**Finding a crystal with a given maximum zone-centre phonon frequency without LO shift among crystals of space group R-3m**

This search goes through 11 crystals of space group R-3m to find one with a maximum zone-centre phonon frequency without LO shift of 328 cm⁻¹, within 20 cm⁻¹. Candidates are calculated one by one with MACE-MPA-0, using MACE 0.3.16.

Each candidate's bulk modulus is known from earlier calculations. The values are:

```
candidate	bulk modulus (GPa)
TiCo4W	197
Hf2Nb2MoC5	301
Ni4CuPdSn2	153
SiGe	78
Sc2Al2InN5	210
CaSnSe2	49
Ta2Al3Pt	209
Hf5B4N	180
CuAg3O2	64
Ti4FeNiIr2	178
Cs5AuSb2	15
```

For crystals of space group R-3m, earlier results give a useful rule: when the bulk modulus is higher, the maximum zone-centre phonon frequency without LO shift is mostly higher too. The choice below follows this rule.

Starting with CuAg3O2, we obtain 581 cm⁻¹. This is too high, so the next candidate should have a lower bulk modulus. We take Cs5AuSb2, whose bulk modulus is 15 GPa. It gives 162 cm⁻¹. Linear estimate: a bulk modulus of about 34 GPa. Nearest candidate left: CaSnSe2, with 49 GPa. Result: 181 cm⁻¹. No crystal was found. To see why the search stops, compare two facts. First, the results so far and the search rule require a bulk modulus between 49 GPa and 64 GPa. Second, none of the candidates not yet tried lies in that range. The result nearest to the range was 181 cm⁻¹, for CaSnSe2.